Setting the minimum direct gap of YAlInN3 (I4mm) by pressure

Target: a minimum direct gap of 1.469 eV for YAlInN3 (I4mm), tolerance 0.005 eV. Variable: pressure. Calculations: r2SCAN in VASP. Structures: relaxed in advance with PBEsol, not with the method used for these values. Runs are available only at the following settings: 0, 2.5, 5, 7.5 and 10 GPa.

Starting at 10 GPa, the calculation gives 1.441 eV. The extreme setting used first gave a value below the target, so the search continues on one side only, with 5 GPa. The result is 1.496 eV.

By a linear estimate, the target lies at about 7.5 GPa. Running at the nearest available setting, 7.5 GPa, gives 1.468 eV. This satisfies the tolerance, so no further runs are needed. Total: three runs.